# Screening crystals that contain selenium for a target minimum direct gap

The question addressed here is which of 11 crystals that contain selenium has a minimum direct gap of 3.05 eV, within 0.05 eV. The minimum direct gap is calculated with HSE06@PBE in GPAW 26.7.0, one candidate at a time. The calculations were performed on structures relaxed beforehand with PBEsol.

Prior to the search, the mean atomic mass of each candidate is known. These values are given below.

```
candidate   structure  mean atomic mass (u)
AlHSe2           Pnma                 46.48
ZnCdSe2           R3m                 83.93
Na2Cd3Se4       P-43m                 77.68
Cd3HgSeS3        P3m1                 89.12
Zn4Te3Se         Pmm2                 90.41
Hf3SnSe8          P-4                107.16
Pb2SeS           Pmmn                131.36
YAlSe3           R-3c                 70.56
LiInSe2         I-42d                 69.93
YInPb2Se5      Cmc2_1                112.55
Zn6Cd2SeS7       P3m1                 57.53
```

For crystals that contain selenium, earlier results indicate that the minimum direct gap is mostly smaller where the mean atomic mass is higher. The choice of the next candidate follows this.

The first crystal calculated is Hf3SnSe8, with the result 2.45 eV. Since the value is too low, a candidate with a lower mean atomic mass follows, namely Cd3HgSeS3 with 89.12 u. The calculation gives 1.32 eV. Against the rule of thumb, Cd3HgSeS3 lies further from the target than the previous candidate. The mean atomic mass alone therefore does not determine the result, and the search proceeds. With the value too low, AlHSe2 is chosen next for its lower mean atomic mass of 46.48 u. Its result is 3.03 eV. Having reached the target after three runs, the search ends with this crystal.